To find a crystal with a minimum direct gap of 0.67 eV (tolerance 0.10 eV) among 10 crystals of three elements, we calculated candidates individually with PBE+U in GPAW 26.7.0. For the geometries, we relied on an earlier relaxation with PBE.

For every candidate, the mean atomic mass is available beforehand, as listed below.

| candidate | structure | mean atomic mass (u) |
|---|---|---|
| TaVO5 | Pm | 44.56 |
| InCuO2 | Pna2_1 | 52.59 |
| TaCuO3 | Cmcm | 58.50 |
| Ta3SbO10 | Pm | 58.90 |
| Mg2As2O7 | C2/m | 28.22 |
| CaBe3O4 | Amm2 | 16.39 |
| Li3VO4 | Pmn2_1 | 16.97 |
| TaAgO3 | Cmcm | 67.36 |
| LiTaO3 | Cmcm | 47.18 |
| MgCd5O6 | Cm | 56.86 |

In earlier results for crystals of three elements, those with a higher mean atomic mass were mostly found to have a smaller minimum direct gap, and the candidates were selected accordingly.

Starting with MgCd5O6, we obtain a minimum direct gap of 0.15 eV. Next, LiTaO3 was chosen for its lower mean atomic mass of 47.18 u, since the previous value was too low. It yields 3.79 eV. Following the linear estimate of about 55.48 u for the mean atomic mass, the next candidate was InCuO2 (52.59 u), which yields 0.51 eV. With the results in hand and the search rule applied, the wanted crystal is expected to have a mean atomic mass between 47.18 u and 52.59 u. Among the candidates not yet tried, none lies in that range, and the search therefore ends here. The closest value was found for InCuO2, namely 0.51 eV.